## Shear strain between [001] and [100] needed for a chosen mean nearest-neighbour distance in Ti2CuAg (P4mm)

I want the shear strain between [001] and [100] at which the mean nearest-neighbour distance of Ti2CuAg (P4mm) reaches 2.60 Å, within 0.01 Å. I calculate it with LDA in CP2K. I can only run the calculation at 0, +1.12, +2.25 and +3.38 %.

I begin with 0 % and get 2.64 Å. Since the first run sat at an extreme setting and gave too high a value, only one direction is left to search. The next run used +2.25 %. It gave 2.62 Å.

The last step went the right way, only not far enough. At +3.38 % the result is 2.60 Å. That meets the target of 2.60 Å, and I end the search.